Dependence of the in-plane stress of Ti3SiO8 (C2/m) on biaxial strain in the (001) plane

For Ti3SiO8 (C2/m), the biaxial strain in the (001) plane yielding an in-plane stress of -7.46 GPa to within 0.70 GPa is sought. PET-OMat-S+D3(BJ) calculations with UPET are used for this purpose. Only the settings -2, -1, +1 and +2 % were accessible to the calculations.

At -1 %, a value of -3.86 GPa is obtained. The current value was too high. Given that more stretching needs more tensile stress, a run at -2 % was carried out, and -7.18 GPa was found. The tolerance is therefore satisfied, and the search was completed after two runs.